This entry determines the biaxial strain in the (0001) plane at which the band gap of AlInO3 (R3c) reaches 2.296 eV, within 0.020 eV, using PBEsol calculations in GPAW 26.7.0. The crystal structures had been relaxed with PBE before these calculations. The data cover the settings -2, -1, 0, +1 and +2 % and no others.

Starting at 0 % yields 2.213 eV. Too low, and with only one point the trend is unknown. A run at +1 % gives 2.116 eV.

A straight line through the last two runs reaches the target at about -0.9 %. The nearest available setting is -1 %, which gives 2.298 eV. That result meets the target of 2.296 eV within the tolerance, so no further runs are needed.

The table below gives every run in the sequence in which it was performed.

| strain (%) | band gap (eV) |
|---|---|
| 0 | 2.213 |
| 1 | 2.116 |
| -1 | 2.298 |